## Matching a band gap within crystals of space group Imm2

Among 13 crystals of space group Imm2, one with a band gap of 0.7 eV (tolerance 0.1 eV) is wanted. Candidates are calculated singly with HSEsol in VASP 6.6.1. Structures come from an earlier relaxation with PBEsol.

The mean atomic mass is available for each candidate beforehand:

| candidate | mean atomic mass (u) |
|---|---|
| Si2Ge3Sn | 65.5 |
| Mg4CdSe4S | 55.8 |
| Ga3Sb2As | 87.9 |
| Sc3AlInN5 | 34.7 |
| Al6InAs2P5 | 41.5 |
| Si5Ge | 35.5 |
| AlGa2SbAs2 | 73.0 |
| SiGe4 | 63.7 |
| Zn4CdSe4S | 72.2 |
| GaIn2AsP2 | 72.7 |
| Mg2Cd2SiSnO8 | 39.2 |
| MgSc2ZnAl2O8 | 25.8 |
| Al2In5As6P | 79.2 |

For crystals of space group Imm2, earlier results link a higher mean atomic mass to a smaller band gap in most cases. This trend guides which candidate is tried next.

The first candidate is MgSc2ZnAl2O8, with a band gap of 5.5 eV.

That is too high, so a crystal with a higher mean atomic mass comes next: Ga3Sb2As, with a mean atomic mass of 87.9 u. It gives 0.7 eV.

This is the crystal the search was looking for.